**Screening of films that contain gallium for a target value of minimum direct gap**

A crystal with a minimum direct gap of 0.9 eV, within a tolerance of 0.1 eV, is sought among 11 films that contain gallium. Calculations are performed one crystal at a time, with r2SCAN in the unnamed code. For each candidate, the mean nearest-neighbour distance has been obtained in earlier calculations. These values are listed here.

```
candidate        crystal structure    film  mean nearest-neighbour distance (Å)
GaIn3Te4(100)                I-42m   4.1 Å                                2.896
Al4GaAs5(010)                   Cm   6.0 Å                                2.435
Al3GaO6(11-20)                 R-3   9.8 Å                                1.799
AlGaInP3(110)               C222_1   5.3 Å                                2.364
GaIn3P4(010)                    Cm   8.2 Å                                2.438
GaP(110)               zinc blende  15.4 Å                                2.343
AlGaIn2P4(010)                  Cm   8.1 Å                                2.390
GaAlP2(010)                 Pmc2_1  20.0 Å                                2.342
Sr2GaSbO6(100)                I4/m   5.5 Å                                1.991
GaAlN2(11-20)                 P3m1   4.8 Å                                1.836
GaInAg2Se4(100)                I-4   6.0 Å                                2.431
```

The choice of candidates is guided by earlier results for films that contain gallium, in which a larger mean nearest-neighbour distance mostly goes with a smaller minimum direct gap. GaAlP2(010) was calculated first and yielded 1.9 eV. Since the value was above the target, GaIn3Te4(100) was tried next, with a larger mean nearest-neighbour distance of 2.896 Å. The result was 0.9 eV. The result lies within the tolerance, and the crystal is taken as the one that was looked for.